The search seeks, among 11 crystals that contain sulfur, one with a minimum direct gap of 7.8 eV to within 0.2 eV, calculating each candidate in turn with MN15 in VASP. Before these calculations, the structures were relaxed with r2SCAN. For each candidate the mean atomic mass is known beforehand:

| candidate | structure | mean atomic mass (u) |
|---|---|---|
| Mg2SeS | I-42d | 40 |
| Zn2AlCuS4 | I-42m | 44 |
| TiS2 | Fd-3m | 37 |
| Mg2SeS | P3m1 | 40 |
| CdSO4 | Cmcm | 35 |
| Mg2SeS | P-4m2 | 40 |
| CaSO4 | Cmcm | 23 |
| BaSO4 | Cmcm | 39 |
| Zn2InCuS4 | I-42m | 55 |
| Mg2SeS | R-3m | 40 |
| MgSO4 | Cmcm | 20 |

Among crystals that contain sulfur, a higher mean atomic mass has mostly gone with a smaller minimum direct gap in earlier results. The choice of candidates follows this rule.

The first candidate, Mg2SeS (P3m1), gives a minimum direct gap of 5.1 eV.

To raise the result, CdSO4, with a lower mean atomic mass of 35 u, is calculated next: 7.8 eV.

This crystal is therefore the one sought, and the search ends.